The question is at which share of Si replaced by Hf the lattice parameter c of TiSi3O8 (Immm) comes to 6.8053 Å, within 0.0300 Å. The runs use SevenNet-l3i5 in SevenNet. Only the settings 0, 33.3, 66.7 and 100 % can be computed.

The first run, at 66.7 %, gives 6.5402 Å.

The result lies below the target. A second run at 100 % is needed to find the direction. It gives 6.7992 Å.

This lies within the tolerance. The search is complete after two runs.